Calculations with PET-OMat-S, done in UPET 0.3.1, are used to find the share of In replaced by Al at which the shear modulus of InN (zinc blende) comes to 78.60 GPa, within a tolerance of 4.00 GPa. For reference, the available settings are 0, 25, 50, 75 and 100 %, and no others.

We begin at 75 %, which gives 101.35 GPa.

The value is above the target, and a single run cannot tell the direction, so we try 50 % next. The result is 80.49 GPa. This falls within the tolerance, so the search is complete.